Our target is a mean nearest-neighbour distance of 2.4846 Å for Si4Ge7Sn3 (R3m), within 0.0004 Å, and the setting to vary is the biaxial strain in the (0001) plane. Each run is a GFN1-xTB calculation in tblite. The calculations can only be run at a fixed set of settings, however: 0, +0.5, +1 and +1.5 %.

The first run, at 0 %, gives 2.4765 Å. So far the value is too low. Since stretching a crystal usually moves its atoms apart, the next setting to try is +0.5 %, which gives 2.4791 Å. If the last two results are joined by a straight line, the target lies at about +1.56 %. The nearest setting available, +1.5 %, gives 2.4848 Å. That lies within the tolerance, and no further runs are needed.